Calculations with MACE-MPA-0 in MACE 0.3.16 are used to find which of 9 crystals that contain gallium has a shear modulus of 14.30 GPa to within 2.00 GPa, treating one candidate at a time. The table below lists the formation energy of each candidate, as obtained in earlier calculations.

```
candidate	structure	formation energy (eV/atom)
AlGa2BSb4	Pm	0.05
Al2GaSbAs2N2	P3m1	-0.18
GaB2P3	P3m1	-0.19
Al3GaPN3	P3m1	-0.97
SrAlGaTe4	I222	-0.81
NaGa2AgSe4	I-4	-0.66
YSc2Ga2N5	R-3m	-1.09
GaTlCu2S4	I-42m	-0.41
TaNb3Ga4O16	I-42m	-2.43
```

Among crystals that contain gallium, earlier results indicate that a higher formation energy mostly goes with a lower shear modulus. The search uses this as a guide.

1. For YSc2Ga2N5, the first candidate, the result is 82.48 GPa.
2. Because the result lies above the target, the choice falls on a crystal with a higher formation energy, namely Al2GaSbAs2N2 (-0.18 eV/atom). The calculated value is 13.22 GPa.

This satisfies the tolerance, so the crystal is the one sought. The search required two runs in total.